Which shear strain between [001] and [010] gives Zr3HfCu2 (P2/m) a mean nearest-neighbour distance of 2.812 Å, to within 0.003 Å? We find out by calculating with PET-OMat-S in UPET. Here the calculations cover 0, +1.5, +3 and +4.5 % and no other settings.

The first run, at 0 %, gives 2.833 Å. Starting at an end of the range, we get a value that is too high. That leaves one direction to search in. +1.5 % comes next and gives 2.827 Å. A straight line through the last two runs hits the target at about +5.2 %. The nearest setting we can use is +4.5 %, and it gives 2.804 Å. We take a linear estimate through the last two runs: about +3.5 %. The nearest available setting, +3 %, gives 2.818 Å. Between +3 % and +4.5 % there is no other setting, and the target of 2.812 Å lies between their results. Neither is within the tolerance, so we report the closer one, +3 %, with 2.818 Å. Linear interpolation puts the target at about +3.6 %.